A target maximum zone-centre phonon frequency without LO shift among crystals that contain lanthanum

The question is which of 12 crystals that contain lanthanum has a maximum zone-centre phonon frequency without LO shift of 263.8 cm⁻¹. A tolerance of 20.0 cm⁻¹ is allowed. Each candidate is calculated one at a time with PBE in the unnamed code. Each candidate's bulk modulus was calculated before. The values are listed here.

| candidate | structure | bulk modulus (GPa) |
|---|---|---|
| LaAg3Si2 | P6/mmm | 85.67 |
| LaZnNiSi | Cmmm | 90.21 |
| La2YAlO6 | Pm | 90.41 |
| LaYAl2O6 | Imm2 | 182.42 |
| LaMgBiSb | P4/nmm | 46.87 |
| La2NiSnO6 | P2_1/c | 139.64 |
| LaHf2CuO6 | P4/mmm | 166.78 |
| LaY | P3m1 | 32.20 |
| KLaZrTiO6 | P2/m | 160.93 |
| La4N2O3 | Pnnm | 97.78 |
| CaLa2CdAg4 | P4/mmm | 51.43 |
| La2FeCoSi2 | P-4m2 | 56.13 |

For crystals that contain lanthanum, bulk moduli and maximum zone-centre phonon frequencies without LO shift mostly rise together in earlier results. So a higher bulk modulus points to a higher maximum zone-centre phonon frequency without LO shift. The choice follows this rule.

1. First candidate: La2NiSnO6, with a maximum zone-centre phonon frequency without LO shift of 574.9 cm⁻¹.
2. The result lies above the target. So we move to a lower bulk modulus. LaAg3Si2, with 85.67 GPa, gives 262.6 cm⁻¹.

That is the crystal we wanted. The search took two runs.